VWN2 (Pmm2): strain along [001] under uniaxial stress required for a target density

Question: at which strain along [001] under uniaxial stress does the density of VWN2 (Pmm2) reach 11.73 g/cm³, within 0.01 g/cm³? Answered by calculations with r2SCAN in VASP. Runs can be set up at -2.4, -1.6, -0.8 and 0 %. Intermediate settings are not possible.

Starting at 0 %, the result is 11.56 g/cm³.

Current value: too low. Since stretching a crystal usually lowers its density, the next setting is −1.6 %. Result: 11.68 g/cm³.

A straight line through the last two runs reaches the target at about −2.27 %. Nearest available setting −2.4 %: 11.73 g/cm³.

The target was 11.73 g/cm³, and this result is within tolerance. Done.